This section identifies which of 14 crystals of space group P3m1 reaches an effective hole mass of 0.631 mₑ to within 0.020 mₑ. Each candidate is calculated in turn with r2SCAN+rVV10 in VASP 6.6.1. The following table lists the minimum direct gap of the candidates, taken from earlier calculations.

\begin{tabular}{lr}
\hline
candidate & minimum direct gap (eV) \\
\hline
AsTeI & 1.254 \\
ScGe2SbSe5 & 0.754 \\
GeBi2Sb2Se7 & 0.405 \\
HfSeS & 1.938 \\
ScAl4GaN6 & 3.387 \\
GeBi3SbSe7 & 0.502 \\
Sn3SeS5 & 1.626 \\
ScGe2SbTe5 & 0.414 \\
InGeBi3Se7 & 0.789 \\
HfSnSe3S & 1.601 \\
ZrSeS & 1.559 \\
GeBiSb3Se7 & 0.314 \\
ZnPbTeSe & 1.579 \\
ZnPbS2 & 1.689 \\
\hline
\end{tabular}

Earlier results for crystals of space group P3m1 link a larger minimum direct gap to a larger effective hole mass in most cases, and the candidates are chosen accordingly.

The calculation begins with GeBi3SbSe7 and yields 0.265 mₑ.

Being below the target, the result calls for a larger minimum direct gap. The next candidate, HfSeS at 1.938 eV, gives 0.324 mₑ.

This is below the target, so a crystal with a larger minimum direct gap is next: ScAl4GaN6, with 3.387 eV. It gives 0.848 mₑ.

The search ended without a match. The results so far and the rule that guided the search place the wanted crystal at a minimum direct gap between 1.938 eV and 3.387 eV, but none of the untried candidates falls in that range. The closest value came from ScAl4GaN6, at 0.848 mₑ.